## Screening of crystals of space group Pm-3n for a chosen value of the density

Among 9 crystals of space group Pm-3n, I look for a density of 3.52 g/cm³ within 0.30 g/cm³. Each candidate is calculated in turn with r2SCAN in the unnamed code.

I use the known mean atomic mass of the candidates, given below, to guide the search.

```
candidate	mean atomic mass (u)
Ti	47.9
Mg	24.3
Mo3Si	79.0
C	12.0
Nb3Sn	99.4
Zr	91.2
Si	28.1
Ru	101.1
P	31.0
```

For crystals of space group Pm-3n, earlier results indicate that the density is mostly higher where the mean atomic mass is higher. This guides my choice.

The first candidate is Zr, for which I obtain 6.53 g/cm³. The result exceeds the target. I therefore choose Ti, whose mean atomic mass is lower at 47.9 u, and obtain 4.55 g/cm³. Following a straight line through the last two results, the target should lie near a mean atomic mass of 25.4 u. The closest remaining candidate, Mg at 24.3 u, gives 1.75 g/cm³. The last two results, joined by a straight line, place the target at a mean atomic mass of roughly 39.2 u. I take P, whose mean atomic mass of 31.0 u is closest, and obtain 3.53 g/cm³. This crystal is the one sought, as its value is close enough to 3.52 g/cm³ to meet the tolerance.